### Locating the share of B replaced by Al at which BP (zinc blende) attains a prescribed lattice parameter a

This section follows a search for the share of B replaced by Al that gives BP (zinc blende) a lattice parameter a of 5.2737 Å, within 0.0600 Å, the lattice parameter a being calculated with PBEsol in Quantum ESPRESSO. The search is confined to the settings 0, 33.3, 66.7 and 100 %, since these are the only ones at which a run can be made.

Starting at 66.7 %, one obtains 5.1575 Å.

As the result is too low and one run is not enough to tell the direction, we try 100 % next, which gives 5.4675 Å.

Between 66.7 % and 100 % there is no further setting to try, and neither of them brings the result within the tolerance of the target. The closest approach is that of 66.7 %, which gives 5.1575 Å. If the result varied linearly between the two, it would reach 5.2737 Å at about 79 %.